PBE calculations in VASP are used to find the biaxial strain in the (010) plane at which the volume per atom of Ca3MgF8 (Cmmm) equals 12.465 Å³ to within 0.030 Å³. Runs are available at -3, -2, -1 and 0 % and at no other settings.

A first calculation at 0 % returns 13.061 Å³. The value obtained so far is too high. Since stretching a crystal usually gives it more volume, the next run uses −1 %, which gives 12.864 Å³.

At −3 %, the available setting closest to the linear estimate of −3.0 % from the last two runs, the result is 12.480 Å³. The result is close enough to the target of 12.465 Å³, and no further runs are needed.